Among 15 crystals that contain indium, one with a minimum direct gap of 0.458 eV ± 0.070 eV is to be found. r2SCAN+D3(BJ) calculations in GPAW 26.7.0 are made for one candidate at a time. The crystal structures had been relaxed with PBEsol before these calculations. Known values of mean atomic mass for all candidates are given in the following table.

```
candidate  structure  mean atomic mass (u)
In3SbAsP          Cm                  95.4
InAlN2        Pmc2_1                  42.5
Ga2InAs2P      I-4m2                  72.5
In5AgS8        F-43m                  67.0
In4SeS3           Pm                  79.3
InP         wurtzite                  72.9
AlInP2           R3m                  50.9
GaInAsP         P3m1                  72.6
AlIn2N3       Cmc2_1                  49.8
InSb        wurtzite                 118.3
AlIn3O6           Cm                  46.7
In2SeS        Pmn2_1                  85.2
AlInAsP         Pmm2                  61.9
In3As2P       P6_3mc                  87.5
NaInSe2         R-3m                  73.9
```

For crystals that contain indium, earlier results indicate that the minimum direct gap is mostly smaller when the mean atomic mass is higher. This trend was applied when selecting candidates.

For Ga2InAs2P, the first candidate, a minimum direct gap of 0.926 eV is calculated. The value lies above the target, and a candidate with a higher mean atomic mass is taken: In2SeS (85.2 u), which gives 1.711 eV. For In2SeS, the value moved away from the target, contrary to the rule of thumb. The mean atomic mass is therefore not the only factor, and the search goes on. With the result above the target, InSb is calculated next, as its mean atomic mass of 118.3 u is higher. This yields 0.161 eV. Too low a value is found, so the search moves to a lower mean atomic mass. For In3SbAsP, with 95.4 u, 0.165 eV is obtained. The result is below the target. In3As2P, whose mean atomic mass is lower (87.5 u), is calculated next, and 0.420 eV is obtained. The target of 0.458 eV is met within the tolerance, so this crystal is the one that was looked for.